**Finding the thickness of a hydrogen-capped film with (001) faces that gives Si (diamond) a set minimum direct gap**

At which thickness of a hydrogen-capped film with (001) faces does the minimum direct gap of Si (diamond) come to 2.8 eV, within 0.1 eV? We find out with HSE06 in Quantum ESPRESSO. PBEsol provides the relaxed structures. The calculations here start from them. Our data set gives results at 5.4, 6.8, 8.2 and 9.5 Å only.

At 6.8 Å the calculation gives 2.4 eV.

We fall short of the target. A second run at 5.4 Å shows the direction. It gives 2.8 eV. Target met: 5.4 Å yields 2.8 eV. This takes two runs.